A worked search: minimum direct gap across crystals that contain aluminium

This example shows how to search 12 crystals that contain aluminium for a minimum direct gap of 1.54 eV, to within 0.10 eV, by calculating the minimum direct gap of one candidate at a time with HSE06@PBE in GPAW 26.7.0. Before these calculations, the crystal structures were relaxed with a different method, PBE+D3(BJ). The mean atomic mass is already known for all the candidates. It is listed below.

```
candidate          mean atomic mass (u)
AlPS4 (P222)                         31
Al2AsPO8 (P222)                      24
AlB5N6 (P-62m)                       14
Al2SeS (Cm)                          41
Al4TeSe2S (P3)                       53
NbAlBr2N2 (Pm)                       51
Al2PCl (Pmn2_1)                      30
AlGa5N6 (P-6m2)                      38
InAlN2 (P3m1)                        42
Al2SbPO8 (P222)                      28
AlGa2InSe4 (P3m1)                    75
Al2S3 (P-3m1)                        30
```

For crystals that contain aluminium, earlier results suggest that the minimum direct gap is mostly smaller where the mean atomic mass is higher. This is our guide in choosing the next candidate.

The search starts with AlPS4, for which we obtain 3.81 eV.

Too high. Following the rule of thumb, we move to a higher mean atomic mass and try Al4TeSe2S (53 u), which gives 1.84 eV.

Since the value is too high, we look for a higher mean atomic mass. AlGa2InSe4 has 75 u, and its result is 1.57 eV.

This lies within the tolerance, so we have found our crystal after three runs.